Runs in SIESTA 5.4.2 with BLYP+D3 are used to find the thickness of a film with (11-20) faces at which the electron affinity of Zn2SeS (P3m1) comes to 2.850 eV, to within 0.020 eV. The structures used here were relaxed in advance at the LDA level. Runs are possible only at 3.8, 5.8, 7.7 and 9.6 Å.

The first run, at 7.7 Å, gives 2.906 eV.

The value is above the target. With only one run the direction is unclear, so 5.8 Å is tried next, giving 2.848 eV.

The result is within the tolerance. The search is complete after two runs.